**Worked example: choosing from crystals of space group P-43m by Debye temperature**

Which of 10 crystals of space group P-43m has a Debye temperature of 816.42 K, to within 20.00 K? The Debye temperature is calculated with r2SCAN in VASP 6.6.1, one candidate at a time.

We begin with the mean nearest-neighbour distance of each candidate, known from previous calculations and set out below.

```
candidate  mean nearest-neighbour distance (Å)
Al4SbAs3                                  2.50
In4Sb3P                                   2.70
Ga4Sb3P                                   2.51
Si3GeC4                                   1.90
In4As3N                                   2.40
Si3Sb4                                    2.63
Al4Sb3P                                   2.52
Mg4Te3Se                                  2.68
Ga4SbAs3                                  2.49
SiGe3C4                                   1.93
```

For crystals of space group P-43m, earlier results indicate that the Debye temperature is mostly lower where the mean nearest-neighbour distance is larger. We let this steer the search.

For the first candidate, Mg4Te3Se, we obtain a Debye temperature of 211.65 K.

Too low, so a smaller mean nearest-neighbour distance is wanted. We take Si3GeC4 (1.90 Å), which yields 1030.54 K.

Too high, so a larger mean nearest-neighbour distance is wanted. We take SiGe3C4 (1.93 Å), which yields 819.58 K.

This crystal is therefore the one we wanted, found after three runs.